Screening crystals of the Cu3Au type that contain gold by lattice parameter a

This search runs through 8 crystals of the Cu3Au type that contain gold one by one. It stops at a lattice parameter a of 4.0681 Å, within 0.0060 Å. All calculations use WC in GPAW 26.7.0.

The table below gives the known mean atomic mass of each candidate.

```
candidate	mean atomic mass (u)
Au3Sn	177
AuPd3	129
MgAu3	154
AgAu3	175
ZnAu3	164
Ni3Au	93
Au3Pd	174
GaAu3	165
```

The choice is guided by earlier results for crystals of the Cu3Au type that contain gold. There, a higher mean atomic mass usually means a larger lattice parameter a. Candidate one is Au3Sn. Result: 4.2211 Å. The result exceeds the target. So the search moves to a lower mean atomic mass, picking MgAu3 (154 u). The result is 4.1008 Å. That is too high. The next candidate has a lower mean atomic mass: AuPd3, at 129 u. It gives 3.9465 Å. The search ends without a match. Based on the results so far and the rule that guided the search, the wanted crystal should have a mean atomic mass between 129 u and 154 u. No untried candidate falls in that range. The closest result was that of MgAu3, at 4.1008 Å.